Search among crystals that contain iron for a given volume per atom

The question here is which of 16 crystals that contain iron has a volume per atom of 12.9 Å³, within 0.1 Å³. I calculated the volume per atom for one candidate at a time with EAM in LAMMPS.

The mean atomic mass of each candidate is already known and is listed below.

| candidate | mean atomic mass (u) |
|---|---|
| FeCo2Pd2 (R3m) | 77 |
| Fe2CoNi (P4mm) | 57 |
| FePd (CsCl type) | 81 |
| Fe2Ni4PdPt (Pm) | 81 |
| Fe6Co (C2/m) | 56 |
| Fe2Ni5Pt (Cmmm) | 75 |
| Fe2CoNi (P3m1) | 57 |
| Fe4Ni2PdPt (P4/mmm) | 80 |
| Fe2CoPt (Cmmm) | 91 |
| FeCo2Pd (P-6m2) | 70 |
| Fe3Co2 (R-3m) | 57 |
| FeNi3 (C2/m) | 58 |
| Fe2CoPd (P4/mmm) | 69 |
| Fe2Pd9Pt (P4/mmm) | 105 |
| Fe3Ni5 (Pm) | 58 |
| Fe3Co2Ni3 (Pm) | 58 |

Earlier results for crystals that contain iron show that those with a higher mean atomic mass mostly have a larger volume per atom, and I used this to guide the choice. I began with Fe3Co2, which gave 11.4 Å³. As the result was below the target, the next candidate needed a higher mean atomic mass. FePd, with 81 u, gave 13.1 Å³. From the last two results, a linear estimate pointed to a mean atomic mass of about 78 u. Among the remaining candidates, FeCo2Pd2 was closest, with 77 u, and its result was 12.9 Å³. That places the crystal within the tolerance, and the search among the candidates ended there.